Target: an elastic constant C33 of 327 GPa, within 10 GPa. Candidates: 9 crystals of space group P-3m1. Each is calculated in turn with PET-OMat-S, using UPET 0.3.1.

The mean nearest-neighbour distance of each candidate is known from earlier calculations and listed below.

```
candidate  mean nearest-neighbour distance (Å)
BaSi2                                     2.74
Hf2VO6                                    2.13
GeSn2S3                                   2.84
AlCo2Ge2                                  2.40
NiRh2Ge3                                  2.58
CaMg2N2                                   2.23
AlIn2Sb3                                  2.96
ZrMo5N6                                   2.16
TaMoN2                                    2.21
```

In earlier results for crystals of space group P-3m1, mean nearest-neighbour distances and elastic constants C33 mostly move in opposite directions. A larger mean nearest-neighbour distance thus suggests a lower elastic constant C33.

Starting with BaSi2, the calculation gives 58 GPa.

To raise the result, the next crystal has a smaller mean nearest-neighbour distance: AlCo2Ge2, 2.40 Å, giving 327 GPa.

This matches the target of 327 GPa, so this crystal is the one sought. The search ends after two runs.